### Finding the biaxial strain in the (001) plane that gives ReW3 (P2/m) the wanted Fermi velocity

This part concerns ReW3 (P2/m). Using PBEsol calculations in GPAW, I search for the biaxial strain in the (001) plane at which its Fermi velocity is 6.01 ×10⁵ m/s, give or take 0.01 ×10⁵ m/s. For this question I am limited to the settings -1, 0, +1 and +2 %, and I cannot place runs between them.

At 0 % I get 6.11 ×10⁵ m/s. The result lies above the target. To find out which way to go, I added a run at +1 %, with a result of 6.01 ×10⁵ m/s. This result lies within the tolerance, and I ended the search at this point.